The aim is to find, among 9 crystals of 5 elements, one whose band gap is 4.065 eV within 0.200 eV. Candidates are done one at a time, with PBEsol+D3 in GPAW. The structures were not relaxed with the method used here. They were relaxed with r2SCAN first. The mean atomic mass of each candidate is already known:

```
candidate       structure  mean atomic mass (u)
NaSrCO3F            P-6m2                  27.1
ZnCd2Hg3Te3S3          Cm                 114.2
Cs2AgBiI4Br2       I4/mmm                 125.0
RbSrCO3F            P-6m2                  36.0
MgZnIn2Si2N6           P1                  38.3
AlGaIn2BSb5            C2                  94.6
BeCdSnPbAs4           I-4                  93.4
KSrCO3F             P-6m2                  29.4
Al2Ga3In4BSb10         C2                  97.5
```

The candidates are crystals of 5 elements. In earlier results for such crystals, a higher mean atomic mass mostly went with a smaller band gap. This rule guides the search.

The first candidate is MgZnIn2Si2N6. Its band gap comes out at 1.825 eV.

The value is too low. So the next pick is KSrCO3F, whose mean atomic mass is lower, at 29.4 u. It gives 4.145 eV.

Its value meets the target of 4.065 eV. This is the crystal that was looked for.